**Determination of the share of As replaced by Si yielding a specified lattice parameter c for NbAs2 (C2/m)**

Calculations with PET-OMat-S in UPET were used to find the share of As replaced by Si at which NbAs2 (C2/m) attains a lattice parameter c of 7.8787 Å, within 0.0010 Å. No settings other than 0, 4.17, 8.33 and 12.5 % can be used in the calculations.

The search was begun at 4.17 %, where 7.8889 Å was obtained.

As the value was too high and the direction of change was not yet known, a second run was made at 12.5 %. It gave 7.8766 Å.

The results at 4.17 % and 12.5 % bracket the target. At 8.33 %, between them, 7.8791 Å was obtained.

As this falls within the tolerance, no further settings were examined.

Between the runs, exactly 7.8787 Å is reached by interpolation at about 9.00 %.